We look among 13 crystals of space group R3m for one whose effective hole mass is 2.18 mₑ, to within 0.08 mₑ. Each candidate is calculated separately with rev-vdW-DF2 in VASP.

For every candidate, the band gap is available from earlier calculations. They are listed below.

| candidate | band gap (eV) |
|---|---|
| NaPO3 | 2.73 |
| Mg2TeSe | 1.68 |
| Ga2TeS | 0.50 |
| SiGeP2 | 0.89 |
| LiPO3 | 3.08 |
| AgBiPCl | 0.54 |
| Zn3PbO4 | 0.94 |
| GaAlN2 | 2.62 |
| InBi3S6 | 0.75 |
| Ge4SeS3 | 0.31 |
| ScInAsCl | 1.30 |
| MgPbS2 | 1.19 |
| GaInSeS | 0.48 |

In earlier results for crystals of space group R3m, band gap and effective hole mass mostly rise together: a larger band gap, a larger effective hole mass. That tells us where to look. We start with ScInAsCl, which gives 1.20 mₑ. The value falls short. A larger band gap should help, so GaAlN2, at 2.62 eV. It gives 0.50 mₑ. GaAlN2 went the wrong way, against the rule of thumb. The band gap does not decide everything. We continue. Since that is too low, we pick a crystal with a larger band gap, namely LiPO3 at 3.08 eV. It gives 2.36 mₑ. The last two results, on a straight line, point to a band gap of about 3.04 eV. NaPO3 is closest with 2.73 eV and gives 2.22 mₑ. That fits, so the search stops with this crystal after four runs.